Looking for the biaxial strain in the (0001) plane that puts the minimum direct gap of SiC5 (P3m1) at 3.287 eV to within 0.020 eV, using PBE calculations in FLEUR. The structures used here were relaxed with PBEsol first. The available settings are limited to -1.5, -0.75, 0, +0.75 and +1.5 %, and the answer must be sought among these.

At −1.5 % the first run comes out at 2.968 eV. Since the first run already used an extreme setting and its value was too low, the search can only move one way. 0 % is next and gives 3.151 eV. Still not there, though the direction is right. At +0.75 % we get 3.224 eV. From a straight line through the two latest results, the target should be near +1.40 %. At +1.5 %, the closest option, the result is 3.283 eV. That matches 3.287 eV within the tolerance. Search finished.